### Finding a crystal with a chosen ionisation energy among films with (001) faces

We search 15 films with (001) faces for an ionisation energy of 5.61 eV, within 0.20 eV. Each candidate needs its own calculation. These use r2SCAN+rVV10 in VASP. The atomic positions and cells had already been relaxed with PBEsol.

The table below lists the band gap of each candidate from earlier calculations.

| candidate | crystal structure | film | band gap (eV) |
|---|---|---|---|
| Sc4InN5(001) | I4/m | 4.5 Å | 1.9 |
| Al3In2N5(001) | – | 10 Å, In at the surface | 0.4 |
| TaSeN(001) | P2_1/c | 11.2 Å | 0.3 |
| NaAgCl2(001) | – | 11 Å, Na at the surface | 2.3 |
| SrZrO3(001) | Pnma | 5.8 Å | 3.9 |
| Ge(001) | diamond | 5.7 Å, H-capped | 2.2 |
| TiO2(001) | C2/m | 12.5 Å | 3.0 |
| LuNbO4(001) | P2/c | 5.2 Å | 4.4 |
| BaLaScHfO6(001) | – | 9 Å, Sc at the surface | 4.1 |
| PbSe(001) | rock salt | 9.2 Å | 1.0 |
| MgZnO2(001) | I4_1/amd | 10.6 Å | 1.9 |
| Zr3Hf3Se4O8(001) | – | 8 Å, Se at the surface | 1.9 |
| NaLaO2(001) | I4_1/amd | 14.2 Å | 2.4 |
| Al2Ge2O7(001) | C2/c | 4.6 Å | 3.9 |
| PbS(001) | rock salt | 17.7 Å | 1.2 |

For films with (001) faces, earlier results link two properties. A larger band gap mostly comes with a higher ionisation energy. We pick candidates with this in mind. The first candidate is Al3In2N5(001). Its ionisation energy comes out as 1.99 eV. The result is below the target. The next candidate should have a larger band gap. We take SrZrO3(001), whose band gap is 3.9 eV. It gives 5.63 eV. With 5.63 eV, SrZrO3(001) hits the target. The search ends after two runs.